The task is to find, among 9 crystals of space group Pmm2 that contain selenium, a crystal whose volume per atom is 28.357 Å³ within 0.300 Å³. Calculations with PBEsol in GPAW 26.7.0 treat one candidate after another. The table below gives the known mean atomic mass of every candidate.

| candidate | mean atomic mass (u) |
|---|---|
| Ge2SeS | 64.07 |
| MnBeSeS | 43.75 |
| Cd4TeSe2S | 95.91 |
| Sn4TeSe2S | 99.06 |
| ZnHgTeSe | 118.14 |
| Ge4TeSe2S | 76.02 |
| Pb4TeSe2S | 143.30 |
| Mg3ZnSeS3 | 39.18 |
| Ga2In2Te3Se | 103.86 |

Among crystals of space group Pmm2 that contain selenium, a higher mean atomic mass has mostly gone with a larger volume per atom in earlier results, and the search uses this.

The calculation for Mg3ZnSeS3, the first candidate, gives 22.470 Å³. This is too low, so a crystal with a higher mean atomic mass is next: Cd4TeSe2S, with 95.91 u. It gives 28.474 Å³. This crystal is therefore the one sought, and the search ends after two runs.